For GdY3Cu2O8 (Amm2), the density depends on the strain along [010] under uniaxial stress. Runs with r2SCAN in the unnamed plane-wave code are used to find where it equals 6.477 g/cm³, within 0.008 g/cm³. Only the settings -2, -1, 0, +1 and +2 % can be computed.

We begin at 0 %. The result is 6.495 g/cm³.

The current value is too high. Since stretching a crystal usually lowers its density, the setting should move accordingly. The next run uses +1 %. Its value is 6.454 g/cm³.

The results for 0 % and +1 % enclose the target of 6.477 g/cm³. These two settings are adjacent among those available. Neither is close enough to the target. The better of the pair is 0 %, at 6.495 g/cm³. A straight line through both results crosses the target at roughly +0.4 %.